Matching a wanted elastic constant C12 within crystals that contain aluminium

Which of 15 crystals that contain aluminium has an elastic constant C12 of 55.90 GPa, within 4.00 GPa? The elastic constant C12 is computed one candidate at a time with PET-OMat-S in UPET 0.3.1.

Here are the candidates with their volume per atom, taken from earlier calculations:

| candidate | structure | volume per atom (Å³) |
|---|---|---|
| Ti2Al9Ni2Cu2 | P3m1 | 15.7 |
| LiMgAl | half-Heusler | 20.7 |
| Al2Ga3P4N | R3m | 19.0 |
| Sc4AlN5 | I4/m | 11.0 |
| LaAl3Ni | I4mm | 19.3 |
| Al2Ga2InSb5 | R3m | 31.4 |
| TiAl5Rh | P4/mmm | 16.3 |
| AlInB4N6 | P3m1 | 8.2 |
| Ti5Al10Co | P4mm | 15.5 |
| Al5Ru | R-3c | 15.0 |
| Rb2KAlF6 | Fm-3m | 17.1 |
| TiAl5Cu | P4/mmm | 16.0 |
| AlFeBi2O6 | R-3 | 12.0 |
| AlNi2Cu4Pt | R-3m | 12.3 |
| Y3Al2InN6 | P31m | 15.2 |

For crystals that contain aluminium, previous calculations show volume per atom and elastic constant C12 mostly moving in opposite directions: a larger volume per atom, a lower elastic constant C12. The choice follows from that.

First candidate LaAl3Ni, result 36.45 GPa. As the value fell short of the target, TiAl5Rh, whose volume per atom is smaller at 16.3 Å³, was calculated next and gave 53.44 GPa. This crystal fits, so the search stops.